The density of Ni (fcc) is to be brought to 21.8 g/cm³, within 0.6 g/cm³. The required share of Ni replaced by Pt is found by runs with MEAM, done in LAMMPS. No settings other than 0, 25, 50, 75 and 100 % can be used for the runs.

The first run is made at 50 %. It gives 16.2 g/cm³. This result is too low. To find the direction, a second run is needed. At 25 %, it gives 12.9 g/cm³. A straight line through the last two results points to about 92 %. The closest available setting, 100 %, gives 21.6 g/cm³. The tolerance is met, so no further runs are needed.